To find a crystal among 13 films that contain tin with a work function of 4.39 eV to within 0.04 eV, sequential PBEsol calculations were carried out in Quantum ESPRESSO.

Earlier calculations had provided the mean nearest-neighbour distance for every candidate, as summarised in the following table.

| candidate | crystal structure | film | mean nearest-neighbour distance (Å) |
|---|---|---|---|
| SiSn(11-20) | NiAs type | 5.7 Å | 2.7275 |
| CaMnSn(100) | P4/nmm | 6.7 Å | 2.7950 |
| Rh2IrSn(100) | I4/mmm | 4.0 Å | 2.5618 |
| CuPtSn2(010) | Pnnm | 3.5 Å | 2.6052 |
| Ti3Sn(001) | Cmcm | 4.7 Å | 2.7046 |
| La5Al3Ge5Sn2(110) | – | 8 Å, Sn at the surface | 2.6963 |
| SnPb(11-20) | R-3m | 8.5 Å | 3.2204 |
| Si4Ge2SnC3(100) | I-4m2 | 5.2 Å | 1.9820 |
| SnP(110) | I4mm | 5.4 Å | 2.6404 |
| CuSn4(110) | Ccce | 8.3 Å | 2.6529 |
| CrSn2(0001) | P6_422 | 9.9 Å | 2.7999 |
| Cu2PdSn(010) | P2_1/m | 8.8 Å | 2.6143 |
| CdNiSn2(10-10) | P-3m1 | 14.6 Å | 2.6120 |

For films that contain tin, earlier results indicated that the work function was mostly smaller when the mean nearest-neighbour distance was larger. The choice of candidates followed this trend.

For CaMnSn(100), calculated first, the work function came out as 3.42 eV.

The result fell short of the target, so a candidate with a smaller mean nearest-neighbour distance was calculated next. For Si4Ge2SnC3(100), with 1.9820 Å, the result was 4.86 eV.

The value lay above the target, and the search moved to a larger mean nearest-neighbour distance. The candidate Rh2IrSn(100), with a mean nearest-neighbour distance of 2.5618 Å, gave 4.60 eV.

As the result was too high, La5Al3Ge5Sn2(110) followed, with a larger mean nearest-neighbour distance of 2.6963 Å. It gave 3.66 eV.

From a straight line through the two latest results, the target was expected near a mean nearest-neighbour distance of 2.5918 Å. We therefore calculated CuPtSn2(010), with 2.6052 Å, and obtained 4.40 eV.

This crystal was therefore identified as the one sought, and the search ended after five runs.